The task was to find the pressure that brought the lattice parameter a of Al2Au2C3 (R3m) to 3.4005 Å, within 0.0020 Å. Calculations were done with PBEsol in Quantum ESPRESSO. The search was limited to the settings for which runs were possible, namely 0, 1.5, 3 and 4.5 GPa.

At 4.5 GPa, the first result was 3.3693 Å. Because pressure usually shortens the lattice parameters, and the value so far was too low, we moved to 1.5 GPa. It gave 3.4010 Å. That result lay close enough to the target of 3.4005 Å, so no further runs were made. An interpolation between the runs placed exactly 3.4005 Å at about 1.55 GPa.